Finding the biaxial strain in the (010) plane that gives GaIn2Sb3 (Cc) a chosen in-plane stress

The task is to find the biaxial strain in the (010) plane at which the in-plane stress of GaIn2Sb3 (Cc) reaches 0.414 GPa, within 0.080 GPa. We answer this with PET-OMat-S+D3(BJ) calculations in UPET. The workflow can run calculations only at -1, -0.5, +0.5 and +1 %.

Our first setting is -1 %. The result is -0.842 GPa.

The next run uses +0.5 %. It was chosen because the value so far is too low and because more stretching needs more tensile stress. The result is 0.407 GPa.

With that, the target is reached within the tolerance and the workflow stops.